The question here is which of 11 crystals of space group P3m1 has a maximum zone-centre phonon frequency without LO shift of 854.02 cm⁻¹ to within 20.00 cm⁻¹. We calculate the maximum zone-centre phonon frequency without LO shift candidate by candidate with PBEsol, using GPAW 26.7.0. For reference, the table below lists the bulk modulus of each candidate, taken from earlier calculations.

```
candidate    bulk modulus (GPa)
Al4As3P                    75.7
TiSi3C4                   209.5
Zn2TeS                     60.7
Cd2TeS                     49.1
LaYO3                     133.1
CuAsS2                     90.3
Al2CS                      96.6
Al3Sb2As                   58.5
Al3Ga3SbAs5                67.0
Zn2Cd2Te3Se                46.9
MgZnO2                    131.3
```

We are guided by earlier results for crystals of space group P3m1, in which a higher bulk modulus mostly came with a higher maximum zone-centre phonon frequency without LO shift.

The search starts with Cd2TeS, which gives 259.62 cm⁻¹. Since the value is too low, the next candidate should have a higher bulk modulus. We chose TiSi3C4, with 209.5 GPa, and found 861.05 cm⁻¹. The result falls within the tolerance, so this is the crystal the search was after.